Task for IrSn (NiAs type): tune the strain along [1-100] under uniaxial stress until the mean nearest-neighbour distance hits 2.7343 Å, within 0.0004 Å. All runs use PBE in VASP. The setup allows runs at 0, +1.5, +3 and +4.5 % and at no other settings.

We start at 0 % and get 2.7254 Å. The value so far is too low. Since stretching a crystal usually moves its atoms apart, the next run moves to +1.5 %, which gives 2.7284 Å. From the last two runs a straight line gives roughly +4.4 %. We take +4.5 % as the nearest setting. Result: 2.7344 Å. This meets the target of 2.7343 Å, so no further runs are needed.